A target bulk modulus among crystals that contain barium

The search covers 16 crystals that contain barium. The goal is a bulk modulus within 5.00 GPa of 24.10 GPa, computed with SevenNet-0 in SevenNet for one candidate after another. Each candidate's formation energy is already available from earlier calculations, as shown here.

| candidate | formation energy (eV/atom) |
|---|---|
| Ba2Zr3PbO9 (P4/mmm) | −2.9810 |
| BaHf2SnO6 (Pmm2) | −2.9909 |
| BaPbSeS (R3m) | −1.3335 |
| Ba2Pt3O8 (R-3m) | −1.2516 |
| BaIn2AuGe (I4mm) | −0.4995 |
| Ba2ZrTaO6 (P4/mmm) | −3.0841 |
| BaLiBi (P-62m) | −0.8126 |
| Ba2Sr2BiSb (Imm2) | −0.8720 |
| Ba2NbO4 (I4/mmm) | −2.7492 |
| Ba2Si3Ge (P-1) | −0.4395 |
| BaAlBO3F2 (P-62c) | −3.2075 |
| BaSrPb2HF7 (Amm2) | −2.7398 |
| Ba3SiO (Pm-3m) | −1.2102 |
| Ba4Zr2SnPbO12 (I4/mmm) | −2.6276 |
| BaLaAlO4 (I4mm) | −3.0813 |
| BaSr2Nb3O9 (P-3m1) | −2.7949 |

Earlier calculations on crystals that contain barium show formation energies and bulk moduli mostly moving in opposite directions: a higher formation energy tends to come with a lower bulk modulus. The search relies on this. Ba3SiO is calculated first and gives 41.13 GPa. This is too high, so the next candidate has a higher formation energy: BaLiBi, at −0.8126 eV/atom. It gives 25.07 GPa. This crystal is the match, and the search concludes.